# Search among crystals of three elements for a crystal with a prescribed density

The aim was to identify, among 12 crystals of three elements, a crystal whose density is 10.251 g/cm³ to within 0.400 g/cm³, with each candidate calculated in turn by RPBE in the unnamed plane-wave code.

The following table lists the mean atomic mass, already known, for each of the candidates.

| candidate | mean atomic mass (u) |
|---|---|
| CuRh2Mo2 (I4mm) | 92 |
| GaAlP2 (P3m1) | 40 |
| Li8S3O (Pm-3m) | 14 |
| MgHfO3 (I4/mcm) | 50 |
| NiRuSi4 (P4/mmm) | 45 |
| Ni2CuIr3 (P3m1) | 126 |
| TiMoN2 (P-6m2) | 43 |
| Ni3RuSi8 (Pm-3m) | 42 |
| ZrCoAs (P4_2/mmc) | 75 |
| FeCo2Si (Heusler) | 50 |
| MnZnW (Ama2) | 101 |
| ZrTiH2 (Pmmm) | 35 |

The choice among the candidates is guided by earlier results for crystals of three elements, in which a higher mean atomic mass mostly came with a higher density.

We began with MgHfO3, whose density comes out as 6.499 g/cm³. As the result is too low, ZrCoAs was taken next because of its higher mean atomic mass, 75 u, and it gives 7.003 g/cm³. Since the result falls short of the target, we moved to a higher mean atomic mass and calculated MnZnW (101 u), obtaining 12.422 g/cm³. On a linear estimate, the target should be met at a mean atomic mass near 91 u. CuRh2Mo2, with a mean atomic mass of 92 u, is the nearest of the remaining crystals and gives 10.528 g/cm³. Since this lies within the tolerance, this crystal is the one that was looked for, and four runs were needed in all.